At which share of Ru replaced by Au does the density of states near the Fermi level of PtRhRu2 (Pmm2) reach 1.244 states/eV per atom, within 0.003 states/eV per atom? This is determined by calculations with PBE in CP2K 2026.2. All calculations were performed on structures previously relaxed with PBEsol. No settings other than 0, 6.25, 12.5 and 25 % were considered in the calculations.

First, a run at 25 % is performed, giving 1.384 states/eV per atom. The extreme setting used first gave too high a value. Consequently, only the settings on one side were left to be tried, and the run with 6.25 % followed, yielding 1.252 states/eV per atom. Continuing in the same direction, a run at 0 % is made, as the last step fell short. It yields 1.245 states/eV per atom. The target 1.244 states/eV per atom is thereby reached within the tolerance, and no further runs were made.